## Selecting among crystals with the wurtzite structure by bulk modulus

Here the aim is to find, among 11 crystals with the wurtzite structure, one with a bulk modulus of 67 GPa, within 5 GPa. The calculations use PBEsol+D3(BJ) in SIESTA and cover one candidate at a time. Earlier calculations give the volume per atom for every candidate. They are listed below.

| candidate | volume per atom (Å³) |
|---|---|
| SiC | 10.32 |
| InP | 25.15 |
| CdTe | 33.23 |
| GaN | 11.32 |
| GaP | 19.97 |
| GaAs | 22.51 |
| InN | 15.60 |
| GeC | 11.89 |
| ZnTe | 27.84 |
| HgTe | 33.78 |
| InAs | 27.93 |

For crystals with the wurtzite structure, a larger volume per atom mostly goes with a lower bulk modulus. The search uses this as a guide.

The search starts with InAs. It gives 60 GPa.

This falls short of the target. The next crystal, ZnTe, has a smaller volume per atom of 27.84 Å³. Its result is 54 GPa.

Against the rule of thumb, ZnTe moved the result away from the target. So the volume per atom is only a rough guide. The search goes on. To raise the result, the next candidate needed a smaller volume per atom. InP, with 25.15 Å³, gave 69 GPa.

This crystal fits. Three runs were made in all.